# Matching a target maximum zone-centre phonon frequency without LO shift within crystals of space group P-3m1

Among 9 crystals of space group P-3m1 we look for a crystal whose maximum zone-centre phonon frequency without LO shift is 148 cm⁻¹ to within 20 cm⁻¹. Each candidate is calculated separately with MACE-MPA-0, using MACE.

Known mean atomic masses of the candidates:

| candidate | mean atomic mass (u) |
|---|---|
| ScIn2Cu3O6 | 46.8 |
| Zr2CN4 | 35.8 |
| InAu2BiO4 | 97.7 |
| CrAuS2 | 78.3 |
| In2Au2Pd | 146.0 |
| LiNiSn2 | 75.8 |
| Ba2SrNb3O9 | 52.3 |
| Co2NiCu3 | 61.2 |
| In2AgAu2 | 146.3 |

For crystals of space group P-3m1, earlier results suggest that a higher mean atomic mass usually comes with a lower maximum zone-centre phonon frequency without LO shift, so the choice follows that trend. For CrAuS2, chosen first, the result is 260 cm⁻¹. Since the value exceeds the target, we turn to a crystal with a higher mean atomic mass, In2Au2Pd (146.0 u). Its result is 137 cm⁻¹. The search ends here after two runs: this crystal meets the target.